At which strain along [001] under uniaxial stress does the band gap of ZnSnO3 (C2/m) reach 1.18 eV, within 0.01 eV? We answer this with r2SCAN+rVV10 calculations in VASP. We used structures previously relaxed at the PBE level. Runs can be performed at 0, +1.5, +3 and +4.5 %, but not at any intermediate setting.

We start at 0 %, which gives 1.14 eV.

A value that is too low at an end setting leaves only one direction open. Moving that way, we try +3 % next and find 1.21 eV.

The last two runs suggest, on a straight line, a setting of about +1.7 %. We use +1.5 % and get 1.18 eV.

This lies within the tolerance, which completes the search.